# How the strain along [0001] under uniaxial stress controls the volume per atom of InAg2Sn (P-6m2)

The question here is at which strain along [0001] under uniaxial stress the volume per atom of InAg2Sn (P-6m2) reaches 22.204 Å³, within 0.006 Å³, and we answer it with PBE calculations in the unnamed code. Keep in mind, though, that runs are possible at -1.5, -0.75, 0, +0.75 and +1.5 % and nowhere in between.

The first run is at 0 %, and it comes out at 22.162 Å³. The value so far is too low, and since stretching a crystal usually gives it more volume, the next setting to try is +1.5 %, which gives 22.259 Å³. The linear estimate from the last two runs is about +0.65 %. We take +0.75 %, as close as we can get, which gives 22.200 Å³. That result is within the tolerance, and the search ends.